# Tuning the lattice parameter b of VWN2 (Imm2) by share of V replaced by Ti

The task is to find the share of V replaced by Ti at which VWN2 (Imm2) has a lattice parameter b of 5.5457 Å, to within 0.0040 Å. The calculations use PBE in SIESTA. Only the settings 0, 33.3, 66.7 and 100 % are available for runs.

The first run, at 0 %, gives 5.5297 Å. The first result, taken at an end of the range, was too low. This leaves only one direction open. Running with 66.7 % gives 5.5655 Å.

A straight line through the last two points hits the target at about 30 %. At 33.3 %, the closest available, we obtain 5.5433 Å. This meets the target of 5.5457 Å within the tolerance, and the search stops.